## Tuning the ionisation energy of Al3GaSb4 (R3m) by thickness of a film with (11-20) faces

For Al3GaSb4 (R3m), the ionisation energy depends on the thickness of a film with (11-20) faces. Using r2SCAN+D3(BJ) in VASP, we search for the thickness of a film with (11-20) faces that gives 4.965 eV, within 0.010 eV. These calculations start from structures relaxed with PBEsol. Consider only 4.4, 6.5, 8.7 and 10.9 Å, since runs at any other setting are not possible here.

At 4.4 Å, the calculation yields 5.261 eV. At the outermost setting the value is too high. The remaining candidates all lie on one side, and the next is 8.7 Å. This run gives 5.003 eV. The change was in the right direction but insufficient. Continuing to 10.9 Å gives 4.970 eV. The result is within the tolerance of the target value, so no further run is needed. The search took three runs.